Sheets that contain iodine: search for a given electron affinity

Goal: find among 13 sheets that contain iodine a crystal whose electron affinity is 2.09 eV, within 0.20 eV. Each candidate was calculated separately with PBE+D3(BJ) in CP2K. Each candidate's band gap had been calculated earlier. These values are given below.

| candidate | form | band gap (eV) |
|---|---|---|
| SnPbI4 | 2 layers | 2.2 |
| SbI3 | single layer | 2.2 |
| SI2O6 | 2 layers | 1.9 |
| SrPbI2Br2 | single layer | 2.8 |
| AsI3 | 2 layers | 2.0 |
| Ga2Te2ICl | 2 layers | 1.6 |
| HgI2 | single layer | 1.8 |
| CuI | 2 layers | 1.8 |
| SrIF | 2 layers | 4.5 |
| CdI2 | 2 layers | 2.6 |
| LiIO4 | 4 layers | 1.2 |
| IO3 | single layer | 1.7 |
| BiI3 | single layer | 2.6 |

Earlier results for sheets that contain iodine showed that those with a larger band gap mostly have a smaller electron affinity. This guided the choice of candidates.

1. The first candidate was HgI2, and its electron affinity came out as 4.28 eV.
2. The value was above the target. We moved to a larger band gap and took SrPbI2Br2 (2.8 eV), which gave 3.72 eV.
3. Since the result was too high, we chose SrIF, with a larger band gap (4.5 eV). Its result was 2.18 eV.

The target was met by SrIF at 2.18 eV.